Take 11 crystals of four elements. We look for a band gap of 1.8 eV, with a tolerance of 0.1 eV. We calculate one crystal after another with r2SCAN0 in VASP. The atoms were not relaxed in these runs. That step had been done before, with r2SCAN. Before any run, we have the mean atomic mass of each candidate. It is listed below.

| candidate | structure | mean atomic mass (u) |
|---|---|---|
| CdAg2SnSe4 | I-42m | 95.34 |
| InGe4Bi3Te10 | Pm | 128.24 |
| Li2HgSiTe4 | I-42m | 94.12 |
| CsNaNb2O6 | P4/mmm | 43.77 |
| Cd2Pb3Te2Se3 | C2/m | 133.85 |
| NbCd2SbAs4 | Pmm2 | 92.40 |
| KScHf2O6 | Amm2 | 53.70 |
| AlB2PN2 | P3m1 | 17.93 |
| Ba2TiPbO6 | P4/mmm | 62.57 |
| InCuSeS | I2_12_12_1 | 72.35 |
| CsKNb2O6 | P4/mmm | 45.38 |

Among crystals of four elements, earlier results link the two properties. A higher mean atomic mass mostly comes with a smaller band gap. That guides the next choice.

We start with NbCd2SbAs4. The result is 0.0 eV. Too low. We move to KScHf2O6, whose mean atomic mass is lower at 53.70 u. That gives 6.3 eV. Draw a straight line through the last two results. It puts the target at a mean atomic mass of about 81.34 u. Of the crystals left, InCuSeS comes nearest, at 72.35 u. It gives 1.9 eV. This meets 1.8 eV within the tolerance. So the search has found its crystal.